This search looks for the pressure at which the mean nearest-neighbour distance of NaLiMn4S8 (F-43m) equals 2.3821 Å, with a tolerance of 0.0070 Å. The calculations are done with MACE-MPA-0 in MACE. Results can be obtained at 0, 5, 10 and 15 GPa, but not at intermediate settings.

At 10 GPa, the starting point, the result is 2.2838 Å. The current result is too low, and pressure usually brings the atoms closer together. This points to 0 GPa as the next setting. The run there gives 2.3817 Å. The search ends here, after two runs. The result is within the tolerance.